I looked for a crystal among 14 crystals that contain hafnium with an effective electron mass of 0.76 mₑ within 0.02 mₑ, calculating one candidate at a time with PBE in VASP 6.6.1. For each candidate, the band gap is known from previous calculations:

| candidate | structure | band gap (eV) |
|---|---|---|
| HfSnS4 | I-4 | 1.5 |
| HfZn4SnO8 | P2/m | 1.6 |
| La2HfPbO6 | R-3 | 2.6 |
| Li4ZrHfO6 | C2 | 4.1 |
| BaSrHf2O6 | I-42m | 3.8 |
| HfSnSO3 | Cm | 1.2 |
| ZrHfSn2S8 | C2/m | 0.3 |
| Hf5SiN8 | R-3m | 1.1 |
| HfSnC2 | P3m1 | 0.7 |
| Hf2SiGeO8 | Cm | 4.3 |
| Zr3HfS8 | Amm2 | 0.9 |
| MgHfZn3O6 | R3m | 1.7 |
| HfPbO3 | cubic perovskite | 2.4 |
| ZrHf2SiS8 | Cm | 1.1 |

Earlier results for crystals that contain hafnium show that those with a larger band gap mostly have a larger effective electron mass. I used this to choose the candidates. The first candidate is Hf5SiN8, with an effective electron mass of 0.33 mₑ. The value is too low, so a larger band gap is needed. HfPbO3, at 2.4 eV, gives 0.28 mₑ. Against the rule of thumb, HfPbO3 moved the value away from the target. The band gap evidently does not decide alone. I continued from there. Since the value is too low, the next choice is BaSrHf2O6, whose band gap is larger at 3.8 eV. The result is 0.61 mₑ. Since the value is too low, the next choice is Li4ZrHfO6, whose band gap is larger at 4.1 eV. The result is 0.76 mₑ. This crystal is the one being sought, so the search ends after four runs.